### Screening of crystals of space group R-3m for a target value of elastic constant C13

Among 13 crystals of space group R-3m, a crystal with an elastic constant C13 of 17 GPa ± 4 GPa is sought. Candidates are calculated one after another using VASP 6.6.1 at the PBE level.

For each candidate, the mean nearest-neighbour distance has been obtained in earlier calculations. These values are listed here.

| candidate | mean nearest-neighbour distance (Å) |
|---|---|
| GaP | 2.309 |
| Sb | 2.954 |
| BaMgS2 | 2.843 |
| RbNbN2 | 2.333 |
| Ti2Al3 | 2.812 |
| Si5PbN8 | 1.870 |
| Cs2Rb2PCl | 3.475 |
| Sc3GaN4 | 2.222 |
| KYS2 | 2.880 |
| NbAlC2 | 2.186 |
| ZrVSi2 | 2.519 |
| PtPb3S8 | 2.533 |
| CsK3Cl4 | 3.249 |

In earlier results for crystals of space group R-3m, the mean nearest-neighbour distance and the elastic constant C13 mostly move in opposite directions: a larger mean nearest-neighbour distance goes with a lower elastic constant C13. This trend is used in selecting the next candidate.

Ti2Al3 was calculated first and yielded 53 GPa. As the last result is too high, CsK3Cl4, with a larger mean nearest-neighbour distance (3.249 Å), was calculated next and gave 12 GPa. To bring the value up, the next pick had a smaller mean nearest-neighbour distance. It was KYS2, whose mean nearest-neighbour distance was 2.880 Å, and the result was 23 GPa. A straight line through the last two results put the target at a mean nearest-neighbour distance of about 3.081 Å. Of the remaining candidates, Sb came nearest (2.954 Å) and gave 20 GPa. The target of 17 GPa is thereby met within the tolerance, and this crystal is identified as the one sought.